We sought, among 9 films with (11-20) faces, one with an ionisation energy of 5.043 eV, within 0.100 eV. The ionisation energy was calculated for one candidate at a time, using HSE06 in the unnamed code. Earlier calculations provide the mean nearest-neighbour distance for every candidate, as given below.

```
candidate           crystal structure   film  mean nearest-neighbour distance (Å)
ZnSiO3(11-20)                     R-3  4.8 Å                                 1.76
Zn2Cd3Te3S2(11-20)                R3m  6.4 Å                                 2.54
ZnTe(11-20)                    P6_422  5.0 Å                                 2.58
ZrZnN2(11-20)                    P3m1  6.5 Å                                 1.95
In2O3(11-20)                     R-3c  8.3 Å                                 2.08
In2S3(11-20)                     R-3c  9.9 Å                                 2.51
Zn2Cd2SeS3(11-20)                 R3m  8.0 Å                                 2.38
Zn2BeTeSe2(11-20)                P3m1  8.0 Å                                 2.33
SrMg2As2(11-20)                 P-3m1  8.8 Å                                 2.72
```

In earlier results for films with (11-20) faces, those with a larger mean nearest-neighbour distance were mostly found to have a lower ionisation energy, and the candidates were selected accordingly. Starting with Zn2Cd3Te3S2(11-20), we obtain an ionisation energy of 5.974 eV. With the value above the target, we turned to SrMg2As2(11-20), whose mean nearest-neighbour distance is larger at 2.72 Å, giving 4.638 eV. Assuming a linear relation between the last two points, the target corresponds to a mean nearest-neighbour distance of roughly 2.67 Å. Among the candidates left, ZnTe(11-20) is closest at 2.58 Å, and it yields 5.353 eV. With the results in hand and the search rule applied, the wanted crystal is expected to have a mean nearest-neighbour distance between 2.58 Å and 2.72 Å. Among the candidates not yet tried, none lies in that range, and the search therefore ends here. The closest value was found for ZnTe(11-20), namely 5.353 eV.